Searching crystals that contain molybdenum for a target Fermi velocity

The goal is a Fermi velocity of 6.121 ×10⁵ m/s, within 0.200 ×10⁵ m/s, among 10 crystals that contain molybdenum. We calculate candidates one by one with optB86b-vdW in VASP. The crystal structures used here are relaxed beforehand with PBEsol.

For each candidate we already know the mean atomic mass, as listed below.

```json
[
  {"candidate": "WMo (Cmmm)", "mean atomic mass (u)": 139.9},
  {"candidate": "TaMo2 (Fmmm)", "mean atomic mass (u)": 124.3},
  {"candidate": "TaNbMo2 (Heusler)", "mean atomic mass (u)": 116.4},
  {"candidate": "NaMoSO (R3m)", "mean atomic mass (u)": 41.7},
  {"candidate": "HfMoN2 (P-6m2)", "mean atomic mass (u)": 75.6},
  {"candidate": "WMo2 (Fmmm)", "mean atomic mass (u)": 125.2},
  {"candidate": "CoMoSi (half-Heusler)", "mean atomic mass (u)": 61.0},
  {"candidate": "CrMo (Cmmm)", "mean atomic mass (u)": 74.0},
  {"candidate": "TaMoN2 (P-3m1)", "mean atomic mass (u)": 76.2},
  {"candidate": "TiMoC (P3m1)", "mean atomic mass (u)": 51.9}
]
```

Among crystals that contain molybdenum, a higher mean atomic mass mostly goes with a higher Fermi velocity, according to earlier results. This guides which candidate we try.

First comes TiMoC, with a result of 2.080 ×10⁵ m/s. Since the value is too low, we try TaMo2, which has a higher mean atomic mass (124.3 u). It gives 7.797 ×10⁵ m/s. Since the value is too high, we try TaNbMo2, which has a lower mean atomic mass (116.4 u). It gives 8.120 ×10⁵ m/s. TaNbMo2 moves the result away from the target, which shows the limits of the mean atomic mass as a guide. Since the value is too high, we try TaMoN2, which has a lower mean atomic mass (76.2 u). It gives 6.128 ×10⁵ m/s. That makes this crystal the one we want, and we stop here.